Which of 10 crystals of the NiAs type has a transverse speed of sound of 3.11 km/s, to within 0.09 km/s? Calculations with PBEsol in GPAW, one candidate at a time, answer this.

We already have the volumes per atom of all the candidates from earlier work:

```
candidate	volume per atom (Å³)
ScSe	19.845
NbP	15.504
HfC	13.005
HfSe	18.710
TaN	10.618
NiAs	13.924
NiSe	14.747
ScN	11.493
PbS	25.933
NiSb	16.770
```

Previous results for crystals of the NiAs type point to a trend: a larger volume per atom mostly comes with a lower transverse speed of sound. The search follows this trend.

1. We start with PbS, which gives 1.86 km/s.
2. The result is too low. Choosing a smaller volume per atom, we take ScSe, whose volume per atom is 19.845 Å³, and get 3.15 km/s.

This is the crystal in question, found after two runs.